Screening of crystals of space group Pmm2 for a chosen effective electron mass

I wanted to find which of 12 crystals of space group Pmm2 has an effective electron mass of 0.448 mₑ, within 0.010 mₑ, calculating the effective electron mass for one candidate at a time with PBE in Quantum ESPRESSO 7.5. From earlier calculations I already have the band gap for every candidate, as shown in the following table.

| candidate | band gap (eV) |
|---|---|
| MgZn2CdTeS3 | 0.624 |
| Zn2Cd2TeS3 | 0.380 |
| BaSrZrSnO6 | 3.147 |
| Al3BAs2P2 | 0.704 |
| Zn2Cd2TeSe3 | 0.359 |
| MgZnSeS | 1.969 |
| LaTaPb2O6 | 1.978 |
| BaSrHf2O6 | 3.748 |
| Al5GaAs3P3 | 1.263 |
| Mg3HgSe2S2 | 1.285 |
| Zn3HgSe2S2 | 0.556 |
| Mg2Cd2Te2SeS | 1.076 |

For crystals of space group Pmm2, earlier results show that a larger band gap mostly goes with a larger effective electron mass, and I choose the next candidate on that basis.

My first calculation was for Mg3HgSe2S2. It gave 0.195 mₑ.

Since the value falls short of the target, I took BaSrZrSnO6, whose band gap is larger at 3.147 eV. The result was 0.402 mₑ.

From a straight line through the last two results, the target lies at a band gap of about 3.561 eV. The run for BaSrHf2O6, the nearest remaining candidate at 3.748 eV, gave 0.492 mₑ.

After three runs, I am ending the search without a match. Based on the results so far and the rule guiding the search, the crystal I am looking for should have a band gap between 3.147 eV and 3.748 eV, but none of the untried candidates falls in that range. The closest result was that of BaSrHf2O6, with 0.492 mₑ.